The question here is which strain along [0001] under uniaxial stress gives ZnO (wurtzite) a c-axis lattice thermal conductivity at 300 K of 44.13 W/(m K), within 0.40 W/(m K). I calculated it with PET-OMAD-S+D3(BJ) in UPET. I have -2, -1, 0, +1 and +2 % to choose from when setting up runs, and nothing in between.

I started at 0 %, which gives 48.54 W/(m K).

The value is above the target. To see which direction lowers it, I ran +2 % next and got 52.07 W/(m K).

From a linear estimate over the last two runs, the target should be near -2.5 %. The nearest setting I can use is -2 %: 44.07 W/(m K).

This lies within the tolerance, which ends the search after three runs.